The task is to find, among 10 crystals of space group R3, one whose minimum direct gap is 0.4 eV to within 0.1 eV. Each candidate is calculated in turn with r2SCAN in VASP 6.6.1. The crystal structures were relaxed beforehand with a different method, PBEsol.

For every candidate we already know the mean atomic mass, as the following table shows.

```
candidate   mean atomic mass (u)
ZnCdSn2O6                  51.12
TiZnBi2O6                  62.72
ZrZn2GeO6                  39.06
ZnCdGe2O6                  41.90
ZnCdSi2O6                  33.00
AlGaIn2Se6                 80.02
Sc2AlBiO6                  42.19
LaY3O6                     50.16
Ru4Si3Ge                   70.15
Ga2InBiO6                  55.92
```

Earlier results for crystals of space group R3 show that those with a higher mean atomic mass mostly have a smaller minimum direct gap. We use this to guide the choice.

The search starts at Sc2AlBiO6, and the minimum direct gap we obtain is 2.9 eV.

Since we are above the target, we move to a higher mean atomic mass. The candidate is Ru4Si3Ge (70.15 u), and it gives 0.4 eV.

So this crystal fits the target within the tolerance, and we stop here.